Calculations with rev-vdW-DF2 in VASP 6.6.1 are made for one candidate at a time, to find which of 14 crystals that contain oxygen has a density of 3.5 g/cm³ within 0.2 g/cm³.

Known values of the mean atomic mass are given for all candidates in the following table.

```
candidate   structure  mean atomic mass (u)
ZnCu2O3        P4/nmm                  40.1
Ba2TaBiO6        Pmm2                  76.1
Cd3Sn5O8         P4mm                  66.2
CdSiO2          P-6m2                  43.1
ZnWPb2O5         P3m1                  82.6
MnH2O2           C2/m                  17.8
Cd2CuSn3O6       P4mm                  61.7
TiWO4           I-4m2                  49.3
Pb3AsPO8          R3m                  65.8
Mg3GeO4          C2/m                  26.2
Ba3PbO4          Amm2                  85.4
VBO4             Cmmm                  21.0
Cr4Se3Cl4O       Pmm2                  50.2
SeO2             Aea2                  37.0
```

Among crystals that contain oxygen, a higher density is mostly seen where the mean atomic mass is higher, according to earlier results. This guides the selection. Cd3Sn5O8 is calculated first and yields 6.0 g/cm³. As the value is too high, SeO2 is calculated next, its mean atomic mass being lower at 37.0 u. The result is 3.9 g/cm³. From a linear estimate through the last two results, the target corresponds to a mean atomic mass of about 31.4 u. The closest remaining candidate is Mg3GeO4, with 26.2 u, which yields 3.6 g/cm³. With this result, the search is concluded. This crystal meets the target.